Which share of Ti replaced by V brings the lattice parameter c of Ti2N (I4_1/amd) to 8.8146 Å, within 0.0100 Å? The answer is sought with r2SCAN+D3(BJ)-ATM in the unnamed code. Calculations are available only at the following settings: 0, 5, 12.5 and 25 %.

A first calculation at 5 % yields 8.7785 Å. The result falls short of the target. A second run at 0 %, needed to find the direction, yields 8.8183 Å.

This lies within the tolerance of the target, so the search ends after two runs. An interpolation between the runs gives about 0.46 % for exactly 8.8146 Å.